Search over strain along [010] under uniaxial stress for the minimum direct gap of ThO2 (Pnma)

Goal: find the strain along [010] under uniaxial stress at which the minimum direct gap of ThO2 (Pnma) reaches 3.86 eV, within 0.02 eV. Calculations with r2SCAN in the unnamed code. We can compute at -2, -1, 0, +1 and +2 %, and at no setting in between.

At 0 % the result is 4.02 eV.

Above target. One run does not show which way to go, so -2 % is tried next: 3.86 eV.

That meets the target of 3.86 eV within tolerance. Search closed after two runs.